### Finding the biaxial strain in the (001) plane that gives Zr2HfTiO8 (Pm) a desired volume per atom

Suppose we need the volume per atom of Zr2HfTiO8 (Pm) to be 19.543 Å³, within 0.060 Å³. Calculations with SevenNet-l3i5+D3(BJ) in SevenNet tell us which biaxial strain in the (001) plane achieves this. Calculations are available only at the following settings: -3, -1.5, 0, +1.5 and +3 %.

The first run, at 0 %, gives 20.195 Å³. The value so far is too high. Since stretching a crystal usually gives it more volume, the next setting to try is -3 %, which gives 19.297 Å³. From a linear estimate based on the last two runs, the target should be reached near -2.2 %. The closest setting we can use is -1.5 %, and it yields 19.514 Å³. This is close enough to 19.543 Å³ to end the search, which took three runs in total.

The table below lists every run described above, in the order in which it was carried out.

| strain (%) | volume per atom (Å³) |
|---|---|
| 0 | 20.195 |
| -3 | 19.297 |
| -1.5 | 19.514 |